## Matching the band gap of ZnS (zinc blende) to a goal through the uniaxial strain along z

We want to find the uniaxial strain along z at which ZnS (zinc blende) has a band gap of 2.03 eV, give or take 0.01 eV. To find it, we run PBEsol calculations in the unnamed code. The available settings are limited to -3, -2.5, -2, -1.5, -1, -0.5, 0, +0.5, +1, +1.5, +2, +2.5 and +3 %.

Our first try is at -0.5 %, which gives 2.09 eV. Since the value is too high and one run shows no direction, we add a run at -2 %. It comes out at 2.12 eV. From a straight line through the previous two runs, the estimate is about +2.50 %. The next run is at +2.5 %, as near to it as we can get, giving 1.95 eV. The last two runs, joined by a straight line, put the target at roughly +0.38 %. At +0.5 %, the closest setting to that, the result is 2.06 eV. Drawing a straight line through the last two results, we expect the target near +1.05 %. We take the closest available setting, +1 %, and get 2.03 eV. The result is close enough to the target, so we are done after five runs.